## Which of the crystals of space group I222 has the mean nearest-neighbour distance I want?

The task: find among 8 crystals of space group I222 one whose mean nearest-neighbour distance is 1.897 Å, within 0.040 Å. I worked through the candidates one at a time with MACE-MPA-0 in MACE 0.3.16. The table gives the mean atomic mass of each candidate, which I knew beforehand:

<table>
<tr><th>candidate</th><th>mean atomic mass (u)</th></tr>
<tr><td>ZrHf4GeO12</td><td>59.43</td></tr>
<tr><td>Hf2Ti4SiGeO16</td><td>37.71</td></tr>
<tr><td>GaInTe2</td><td>109.94</td></tr>
<tr><td>BaAlGaTe4</td><td>106.35</td></tr>
<tr><td>Na4ZnCdS4</td><td>39.80</td></tr>
<tr><td>CaAlGaTe4</td><td>92.45</td></tr>
<tr><td>SrAlGaTe4</td><td>99.25</td></tr>
<tr><td>GaTlSe2</td><td>108.01</td></tr>
</table>

In earlier results for crystals of space group I222, a higher mean atomic mass is mostly paired with a larger mean nearest-neighbour distance. I used that pattern to decide which candidate to try. First up is CaAlGaTe4, with a mean nearest-neighbour distance of 2.768 Å. That is too high, so next comes a crystal with a lower mean atomic mass: Na4ZnCdS4, with 39.80 u. It gives 2.561 Å. Since the value is too high, I chose Hf2Ti4SiGeO16, with a mean atomic mass of 37.71 u, which is lower. The result is 1.905 Å. This crystal fits the target of 1.897 Å, and I stopped there after three runs.